The aim is to identify, among 16 crystals that contain calcium, a crystal whose bulk modulus is 124 GPa to within 4 GPa. Candidates are calculated one after another with PBEsol using VASP. Values of formation energy from earlier calculations are available for all candidates and are shown here.

| candidate | structure | formation energy (eV/atom) |
|---|---|---|
| CaHgF4 | P4/nmm | -2.6892 |
| Ca2TiSnO6 | R3 | -2.7784 |
| Sr2CaO3 | P-3m1 | -2.8876 |
| CaAg3 | Cu3Au type | -0.1150 |
| Ca3BiN | Pm-3m | -1.1183 |
| CaO | rock salt | -3.0893 |
| CaTl | CsCl type | -0.5051 |
| Ca2Bi | I4/mmm | -0.8047 |
| SrCa | P4/mmm | 0.0149 |
| CaSi2 | P4_132 | -0.3758 |
| Ca3SiS | Imma | -1.0181 |
| CaMgFeH6 | F-43m | -0.4838 |
| CaWO4 | I4_1/a | -2.7002 |
| Ca6As3BrCl2 | P31m | -1.6194 |
| CaZn3O4 | I-42m | -1.8209 |
| Ca4PdSe6 | R-3c | -1.4572 |

Earlier results for crystals that contain calcium show that those with a higher formation energy mostly have a lower bulk modulus. This guides the choice of the next candidate.

The search starts with CaMgFeH6, which gives 72 GPa. Since the result is below target, CaZn3O4 is chosen for its lower formation energy of -1.8209 eV/atom. It gives 125 GPa. The search therefore ends with this crystal, having required two runs in total.